Finding a target electron affinity among films with (0001) faces

The aim was to find, among 10 films with (0001) faces, one whose electron affinity is 4.456 eV to within 0.080 eV. I used PBE+D3(BJ) in CP2K and calculated one candidate at a time. I had relaxed the crystal structures with PBEsol before these calculations.

For each candidate, the band gap is already known from earlier calculations. I collect these values in the following table.

| candidate | crystal structure | film | band gap (eV) |
|---|---|---|---|
| GeSn(0001) | R-3m | 7.1 Å, H-capped | 0.2 |
| Al2O3(0001) | R-3c | 6.5 Å | 5.1 |
| AlInTe3(0001) | R-3 | 6.5 Å | 0.4 |
| Ga3NO3(0001) | P6_3/m | 7.8 Å | 0.8 |
| Si3N4(0001) | P6_3/m | 7.3 Å | 1.9 |
| In2S3(0001) | R-3c | 5.9 Å | 1.4 |
| GaInO3(0001) | R-3 | 14.1 Å | 1.8 |
| SiO2(0001) | P3_221 | 5.5 Å | 3.5 |
| Ga2O3(0001) | R-3c | 6.7 Å | 3.1 |
| Lu2O3(0001) | P-3m1 | 17.2 Å | 3.8 |

For films with (0001) faces, earlier results indicate that a larger band gap mostly goes with a smaller value of electron affinity, and I chose the candidates with this in mind. For the first candidate, Ga2O3(0001), the electron affinity is 4.142 eV. Since the result is too low, the next candidate has a smaller band gap. I chose Si3N4(0001) (1.9 eV), which gives 4.029 eV. Here the result for Si3N4(0001) went against the rule of thumb, away from the target. Since the band gap does not settle it, the search continues. Since the result is too low, the next candidate has a smaller band gap. I chose In2S3(0001) (1.4 eV), which gives 4.605 eV. The linear estimate from the last two results is a band gap of about 1.5 eV. Among the remaining crystals, GaInO3(0001) with 1.8 eV is nearest, and its result is 4.475 eV. This crystal meets the target of 4.456 eV, and I ended the search here.